**Screening films that contain silver by work function**

Among 11 films that contain silver, we seek one whose work function is 3.82 eV within 0.04 eV, calculating candidates one by one with PBE in GPAW.

From earlier work, the mean nearest-neighbour distance is available for each of the candidates, and is collected in the following table.

| candidate | crystal structure | film | mean nearest-neighbour distance (Å) |
|---|---|---|---|
| AgAs2(001) | Pnnm | 11.3 Å | 2.54 |
| CaYAgGe(100) | C2/m | 16.6 Å | 2.89 |
| Al2Ag(10-10) | – | 7 Å, Ag at the surface | 2.81 |
| Al3Co2Ag2(010) | Cm | 5.7 Å | 2.45 |
| AgAu(11-20) | WC type | 8.8 Å | 2.83 |
| Li2Ag5(100) | C2/m | 4.9 Å | 2.82 |
| In2Ag3(0001) | – | 12 Å, In at the surface | 2.92 |
| ScAg(110) | CsCl type | 9.7 Å | 2.88 |
| In2AgHg(11-20) | – | 7 Å, Ag at the surface | 2.90 |
| CoAgAs4(010) | P2_1/c | 6.0 Å | 2.33 |
| Sc3Cu2Ag4(001) | – | 14 Å, Cu at the surface | 2.82 |

Earlier results for films that contain silver show that those with a larger mean nearest-neighbour distance mostly have a smaller work function, and this guides the choice of candidate.

1. Starting with Al2Ag(10-10), one obtains a work function of 4.27 eV.
2. Being too high, the result points towards a larger mean nearest-neighbour distance. The choice falls on In2Ag3(0001) (2.92 Å), which gives 3.82 eV.

As the value lies within the tolerance of the target, this crystal is the one sought, found after two runs.